We want to find the share of Si replaced by Al at which the lattice parameter a of Si2GeC (P-4m2) reaches 3.386 Å, within 0.003 Å. We answer this with calculations using PET-OMAD-S in UPET 0.3.1. The runs are limited to 0, 6.25, 12.5 and 25 %.

We begin with a run at 0 %. It gives 3.437 Å.
The search started at one end of the range, and the result was too high. That leaves only the settings on one side. I chose 6.25 % for the next run. The result was 3.432 Å.
We moved in the right direction but did not reach the target. So we continue to 12.5 %. The result is 3.425 Å.
The last step went the right way, but not far enough. So we go further, to 25 %. This gives 3.384 Å.
So the target of 3.386 Å is met within the tolerance. It took four runs.
If we interpolate between the runs, the value would be exactly 3.386 Å at about 24.39 %.

Table of all runs, in the order they were carried out:

```
share replaced (%)  a (Å)
0                   3.437
6.25                3.432
12.5                3.425
25                  3.384
```